Finding the biaxial strain in the (001) plane at which Cs2ZnS2 (Ibam) reaches a target band gap

The question is at which biaxial strain in the (001) plane the band gap of Cs2ZnS2 (Ibam) reaches 4.03 eV, within 0.02 eV. This can be answered with calculations using HSE06@PBE in GPAW 26.7.0. For the structures themselves, a relaxation with LDA was done first, and these calculations start from it. The set of settings is fixed at 0, +1.5, +3 and +4.5 %, and runs outside that set are not possible.

A first run at 0 % comes out at 4.09 eV. The first run used a setting at one end of the range, and its value came out too high. That leaves only the settings on one side, so the next run uses +3 %. It gives 3.88 eV.

From a straight line through the two most recent results, the target should be at about +0.9 %. The run at +1.5 %, as close as possible to that, gives 3.99 eV. The search ends without a match. Settings 0 % and +1.5 % are neighbours, and their results bracket 4.03 eV, yet both fall outside the tolerance. Of the two, +1.5 % comes closest at 3.99 eV. Interpolating linearly between them puts the target at roughly +0.9 %.